Target: a c-axis product of resistivity and mean free path of 44.4 ×10⁻¹⁶ Ω m² for TaAl3 (I4/mmm), within 0.3 ×10⁻¹⁶ Ω m². Variable: pressure. Method: PBEsol in Quantum ESPRESSO 7.5. Runs are available only at 0, 4, 8 and 16 GPa.

The first run, at 0 GPa, gives 38.3 ×10⁻¹⁶ Ω m². The first run used the setting at one end of the range, and its value came out too low. That leaves only the settings on one side, so 4 GPa is tried next. It gives 41.6 ×10⁻¹⁶ Ω m². By a linear estimate the target lies at about 7.4 GPa. The next run is at the nearest available setting, 8 GPa: 42.8 ×10⁻¹⁶ Ω m². A straight line through the last two runs reaches the target at about 13.3 GPa. The nearest available setting, 16 GPa, gives 44.6 ×10⁻¹⁶ Ω m². This meets the target of 44.4 ×10⁻¹⁶ Ω m² within tolerance, so no further runs are needed.